The aim here is to find the strain along [001] under uniaxial stress at which the Fermi velocity of ZrTiN2 (P4/mmm) reaches 7.04 ×10⁵ m/s, within 0.02 ×10⁵ m/s. Calculations with PBE in CP2K provide the answer. Because runs can only be performed at -1.5, 0, +1.5 and +3 %, the question comes down to choosing among these settings.

The first run, at 0 %, gives 7.16 ×10⁵ m/s. This result is above the target, and one run alone cannot show which way the setting should move, so the next run is made at +1.5 %, giving 7.04 ×10⁵ m/s. This is within the tolerance of the target value, so no further runs are needed.